## Among single layers that contain sulfur, a crystal with the wanted electron affinity

Goal: find, among 12 single layers that contain sulfur, a crystal whose electron affinity is 4.792 eV give or take 0.070 eV. Method: HSE06@PBE, code: GPAW 26.7.0, one crystal per run. The atomic positions and cell shapes used here were obtained earlier with r2SCAN+D3(BJ).

Earlier calculations give the band gap for each candidate, as listed below.

\begin{tabular}{lr}
\hline
candidate & band gap (eV) \\
\hline
Ga2SeS & 3.113 \\
Sb2S3 & 1.984 \\
Sn4TeSe4S3 & 1.343 \\
As2S3 & 3.179 \\
Sb2S2O & 2.739 \\
Bi2Te2S & 1.418 \\
Bi2S3 & 1.720 \\
PtSn2S6 & 2.319 \\
Hf2SnS6 & 1.968 \\
WS2 & 2.372 \\
InS & 2.647 \\
ZrHfSe3S & 1.395 \\
\hline
\end{tabular}

Earlier results tell us that for single layers that contain sulfur, the electron affinity is mostly smaller when the band gap is larger. That guides the choice here.

The first candidate is InS. Its electron affinity comes out as 4.226 eV. Too low. The next candidate is PtSn2S6, with a smaller band gap of 2.319 eV, and it gives 4.606 eV. The linear estimate says a band gap of about 2.158 eV. We pick Sb2S3, whose band gap of 1.984 eV is the closest available, and obtain 3.841 eV. This goes against our rule of thumb: Sb2S3 took us away from the target. So the band gap is only a rough guide, and the search goes on. To bring the value up we choose a smaller band gap: Sn4TeSe4S3 has 1.343 eV and gives 5.059 eV. Drawing a straight line through the last two points, we expect the target near a band gap of 1.484 eV. So we take Bi2Te2S (1.418 eV) and get 4.298 eV. The result is below the target. We move to a smaller band gap and pick ZrHfSe3S (1.395 eV), which gives 4.766 eV. That meets the target of 4.792 eV within the tolerance, and the search stops here.